The density of states at the Fermi level of WAsI (P-6m2) as the pressure is varied

Using GPAW and PBE+D3(BJ), we look for the pressure at which the calculated density of states at the Fermi level of WAsI (P-6m2) equals 0.778 states/eV per atom, allowing a deviation of 0.005 states/eV per atom. The calculations in this exercise can only be run at the following settings: 0, 1, 2 and 4 GPa.

A first run at 0 GPa gives a value of 0.820 states/eV per atom. Since the first run already sat at an end of the range and came out too high, the search can only move the other way. 2 GPa gives 0.764 states/eV per atom. The target now lies between the results at 0 GPa and 2 GPa, so we try 1 GPa, which lies between them. It gives 0.789 states/eV per atom. No available setting meets the target of 0.778 states/eV per atom. It lies between the results for the neighbouring settings 1 GPa and 2 GPa, yet both miss it by more than the tolerance allows. Of these, 1 GPa comes closest with 0.789 states/eV per atom, while linear interpolation between them places the target at roughly 1.4 GPa.